Can one of 12 crystals of three elements reach a bulk modulus of 69 GPa? A match within 1 GPa counts. We test candidates one after another with Stillinger-Weber, run in LAMMPS.

Earlier calculations supply one number per candidate: its mean nearest-neighbour distance. The table gives these numbers.

| candidate | mean nearest-neighbour distance (Å) |
|---|---|
| ZnCdTe2 (P-4m2) | 2.694 |
| Hg5Se4S (I-4m2) | 2.607 |
| ZnCd6S7 (I-4m2) | 2.490 |
| ZnCdTe2 (Pmc2_1) | 2.685 |
| Zn5HgTe6 (P3m1) | 2.650 |
| Zn5Te2Se3 (R3m) | 2.495 |
| Zn2TeS (P-4m2) | 2.456 |
| Cd6SeS5 (P-4m2) | 2.537 |
| Cd3SeS2 (P3m1) | 2.539 |
| Zn4HgTe5 (I-4) | 2.657 |
| ZnHg4Te5 (Imm2) | 2.735 |
| Zn3Cd5Te8 (Cm) | 2.705 |

Among crystals of three elements, a larger mean nearest-neighbour distance mostly goes with a lower bulk modulus, according to earlier results. The search uses this to pick the next candidate. First up is Hg5Se4S, with a bulk modulus of 55 GPa. The result is below the target. We turn to a crystal with a smaller mean nearest-neighbour distance: ZnCd6S7, at 2.490 Å. Its result is 64 GPa. That is too low. So the next crystal should have a smaller mean nearest-neighbour distance. We pick Zn2TeS, with 2.456 Å. It gives 89 GPa. The search ends here without a match. Going by the results so far and the rule behind the search, the wanted crystal should have a mean nearest-neighbour distance between 2.456 Å and 2.490 Å. None of the untried candidates falls in that range. The closest result came from ZnCd6S7, at 64 GPa.